Target: a strain normal to the plane of 1.72 % for AlIn3As2P2 (Pmm2), within 0.30 %. Parameter: biaxial strain in the (001) plane. Method: PET-OMat-S in UPET 0.3.1. Only the settings -3, -1.5, +1.5 and +3 % can be run.

The search starts at +3 %, with a result of -3.17 %. Given that the present value is too low and that a crystal that is stretched in a plane usually gets thinner across it, the appropriate next setting is +1.5 %. It gives -1.55 %. A linear estimate from the last two points puts the target near -1.5 %. The run at -1.5 %, the closest available setting, gives 1.57 %. This meets the target of 1.72 % within the tolerance, and the search stops here.